CrO3 (Ama2): locating a target volume per atom as a function of biaxial strain in the (001) plane

This search addresses the biaxial strain in the (001) plane at which CrO3 (Ama2) attains a volume per atom of 13.92 Å³ (tolerance 0.03 Å³), using VASP at the PBE+D3(BJ) level. The accessible settings were limited to -3.6, -2.4, -1.2 and 0 %, and no intermediate values were considered.

At 0 %, a value of 14.57 Å³ is obtained. The current value was too high. Given that stretching a crystal usually gives it more volume, a run at -2.4 % was carried out, and 14.14 Å³ was found. From a straight line through the two most recent results, the target is expected at about -3.6 %. At -3.6 %, the nearest available setting, 13.92 Å³ is obtained. The target of 13.92 Å³ is thus met within the tolerance, and no further runs were required.